We ask which of 17 crystals that contain tin has a band gap of 1.03 eV, within 0.10 eV. We compute the band gap for one candidate at a time with HSE03 in VASP. The geometries come from an earlier relaxation with PBE.

For guidance, the known mean atomic mass of each candidate appears below.

| candidate | mean atomic mass (u) |
|---|---|
| Si3Sn (P-3m1) | 51 |
| SrMg2SnH8 (P-3m1) | 22 |
| BeSnAs2 (R3m) | 69 |
| Si3Sn (R3m) | 51 |
| Sn3N4 (P6_3/m) | 59 |
| KLaSn2O6 (P4/mmm) | 51 |
| Fe2SnPbO6 (R3) | 53 |
| Ge3Sn3N8 (R-3m) | 49 |
| Si3Sn (P-4m2) | 51 |
| SrSnN2 (P4/nmm) | 59 |
| ScAuSn (half-Heusler) | 120 |
| GeSnTe4 (Cmmm) | 117 |
| CdSiGeSnO7 (P1) | 40 |
| HfSiGeSnO8 (P-1) | 44 |
| GeSn5N8 (Pm) | 56 |
| Si2GeSn3 (P3m1) | 81 |
| MgSnN2 (P3m1) | 43 |

In earlier results for crystals that contain tin, a higher mean atomic mass usually accompanies a smaller band gap. Candidates are chosen with this in mind.

SrMg2SnH8 is calculated first. The result is 1.60 eV. The value lies above the target, so we move to a higher mean atomic mass. CdSiGeSnO7 has 40 u and gives 3.55 eV. Contrary to the trend, CdSiGeSnO7 takes us further from the target. This shows that the mean atomic mass does not decide everything. We continue. Since the value is above the target, we try Si2GeSn3, with a higher mean atomic mass of 81 u. This gives 0.32 eV. A linear estimate from the last two results suggests a mean atomic mass near 72 u. The closest remaining candidate is BeSnAs2, with 69 u. Its result is 0.48 eV. The result undershoots. A lower mean atomic mass should help, so we take GeSn5N8 (56 u). It returns 1.09 eV. The target, 1.03 eV, is thus met by this crystal. In total the search took five runs.